**CdTe (zinc blende): the share of Te replaced by Se required for a given density**

What share of Te replaced by Se brings the density of CdTe (zinc blende) to 5.451 g/cm³, within 0.008 g/cm³? This was settled by calculations with PET-OMat-S, using UPET 0.3.1. No runs can be made at settings other than 0, 25, 50, 75 and 100 %.

The search was started at 0 %, where 5.477 g/cm³ was obtained.

Since the first run already used an extreme setting and its value came out too high, the search could only continue in one direction. The next run was made at 25 %, which gave 5.452 g/cm³.

This agrees with the target of 5.451 g/cm³ within the tolerance. In total, two runs were made.